**Which pressure gives BiSe (rock salt) the mean nearest-neighbour distance we want**

The question here is at which pressure the mean nearest-neighbour distance of BiSe (rock salt) reaches 3.0448 Å, within 0.0020 Å. We answer it with rSCAN calculations in VASP 6.6.1. Only a fixed set of settings is available for runs, namely 0, 1, 2 and 3 GPa.

Our first run is at 0 GPa, with a result of 3.0621 Å.
We know that pressure usually brings the atoms closer together. With the current value too high, that points toward 1 GPa, which comes out at 3.0458 Å.
The target of 3.0448 Å is met within the tolerance, and the search ends here.